Calculations with HSE06@PBE in GPAW 26.7.0 are used to find, among 12 sheets that contain hydrogen, a crystal with an ionisation energy of 10.7 eV, within 0.1 eV. The candidates are treated one at a time. Prior to these calculations, the crystal structures were relaxed with PBE+D3(BJ). The band gap of each candidate is known from earlier calculations and is listed in the following table.

```
candidate          form  band gap (eV)
HC             2 layers           4.42
CaCdH4O4   single layer           4.44
MgH2O2     single layer           4.96
CaHBr          3 layers           5.48
AlHO2          3 layers           6.08
ZrP2H2O6       2 layers           6.40
MgZnH4O4   single layer           4.36
LiPH2O2        2 layers           6.78
H3OF           2 layers           9.12
Mg4H2O5        2 layers           4.17
CaH2O2     single layer           5.34
SrH4O3     single layer           6.07
```

For sheets that contain hydrogen, previous results suggest that the band gap and the ionisation energy tend to rise together: those with a larger band gap mostly have a higher ionisation energy. This serves as a guide in the present search.

As the first candidate, Mg4H2O5 is calculated, yielding an ionisation energy of 5.0 eV.

The result is below the target, which points to a crystal with a larger band gap. For LiPH2O2, with a band gap of 6.78 eV, the value obtained is 7.4 eV.

To raise the result, a candidate with a larger band gap is selected, namely H3OF (9.12 eV). It yields 10.7 eV.

This crystal is therefore the one that was sought, and the search ends after three runs.